Using CP2K and PBE, the minimum direct gap of 15 crystals that contain strontium is calculated one candidate at a time until a value of 1.0 eV within 0.1 eV is found. The table below lists the formation energy of each candidate, taken from earlier calculations.

| candidate | structure | formation energy (eV/atom) |
|---|---|---|
| Sr2MgWO6 | Fm-3m | −2.7805 |
| Sr2TiSi2O8 | P4bm | −2.9894 |
| SrMgHfTiO6 | Pmmm | −2.9322 |
| SrHf2PbO6 | Amm2 | −3.0199 |
| BaSrTiSnO6 | Pmmm | −2.5737 |
| SrHfS3 | P3m1 | −1.6439 |
| SrMgZnN2 | P2/c | −0.4778 |
| Sr2PtSO6 | C2/m | −1.6145 |
| SrCaTi2O6 | Amm2 | −3.1321 |
| Sr3Zr2HfO9 | Cmmm | −3.3157 |
| Sr2HfTiO6 | Pmm2 | −3.2652 |
| Sr2HfPbO6 | P4/mmm | −2.4799 |
| Sr2TiSnO6 | P4/mbm | −2.6100 |
| NaSrIn3P4 | P-43m | −0.2937 |
| CsSrI3 | P1 | −1.8074 |

For crystals that contain strontium, earlier results indicate that the minimum direct gap is mostly smaller where the formation energy is higher. Candidates are chosen accordingly.

1. The search starts with SrCaTi2O6, which gives 2.5 eV.
2. With the result too high, CsSrI3 is calculated next, as its formation energy of −1.8074 eV/atom is higher. The value obtained is 3.9 eV.
3. The value obtained for CsSrI3 moved in the wrong direction, so the formation energy alone does not decide the outcome. Further candidates are calculated. A higher formation energy is sought because the last value is too high. The candidate NaSrIn3P4 (−0.2937 eV/atom) is taken and gives 0.2 eV.
4. From a straight line through the two most recent points, a formation energy of about −0.6210 eV/atom is expected to meet the target. Among those left, SrMgZnN2 (−0.4778 eV/atom) is nearest, and its result is 1.0 eV.

The crystal sought is thereby found, and no further candidates are examined.